Calculations with PBE in GPAW 26.7.0 determine at which biaxial strain in its plane the band gap of Ga2In2Se3S (single layer) reaches 1.955 eV, to within 0.008 eV. The geometries used here were relaxed with PBEsol in an earlier step. Calculations are available only at -1.5, -0.75, 0, +0.75 and +1.5 %.

A first calculation at 0 % returns 1.812 eV.

Below the target, and with one run the way to go is unclear. The run at +1.5 % gives 1.552 eV.

A straight line through the last two runs reaches the target at about -0.83 %. The nearest available setting, -0.75 %, gives 1.940 eV.

The last step went the right way but not far enough. The next run, further on at -1.5 %, gives 1.959 eV.

The result lies close enough to 1.955 eV, within the tolerance, and the search is complete.